**The pressure needed for a given density of Cs4Au6S5 (P31m)**

Here I looked for the pressure that gives Cs4Au6S5 (P31m) a density of 6.95 g/cm³, allowing a deviation of 0.04 g/cm³. All runs used PET-MAD-S 1.6 in UPET. Keep in mind that we can only run the calculations at 0, 0.5, 1 and 2 GPa, so the answer has to be one of those settings.

I started at 0.5 GPa, which gives 6.47 g/cm³. The current result is too low, and pressure raises the density. Putting those two together, the next setting to try was 2 GPa. It gave 6.97 g/cm³. This is close enough to the target of 6.95 g/cm³, and the search ends after two runs.